**A search over share of S replaced by Se for a chosen band gap of Na2S (antifluorite)**

For Na2S (antifluorite), the question was at which share of S replaced by Se its band gap would equal 2.251 eV, to within 0.020 eV. Runs with optB88-vdW in CP2K were made to answer it. The crystal structures had been relaxed with PBEsol before these calculations were made. Runs could be performed only at 0, 25, 50, 75 and 100 %.

The first run, at 25 %, gave 2.390 eV. Too high a value had been obtained, and with only one run the direction was unclear. At 75 %, the second run gave 2.158 eV. A linear estimate from the last two runs put the target at about 55 %, so the next run was made at the nearest available setting, 50 %. It gave 2.248 eV. The result lay within the tolerance of the target, so the search for 2.251 eV was complete after three runs.